### Finding the biaxial strain in the (111) plane that gives CsPbBr3 (cubic perovskite) a desired density

Suppose we need the density of CsPbBr3 (cubic perovskite) to be 4.62 g/cm³, within 0.01 g/cm³. Calculations with SCAN in VASP tell us which biaxial strain in the (111) plane achieves this. Calculations are available only at the following settings: -2, -1, 0, +1 and +2 %.

We begin at −1 % and obtain 4.68 g/cm³. The value so far is too high. Since stretching a crystal usually lowers its density, the next setting to try is 0 %, which gives 4.65 g/cm³. A straight line through the last two runs reaches the target at about +1.0 %. The nearest available setting is +1 %, which gives 4.62 g/cm³. That is close enough to the target of 4.62 g/cm³, and the search stops.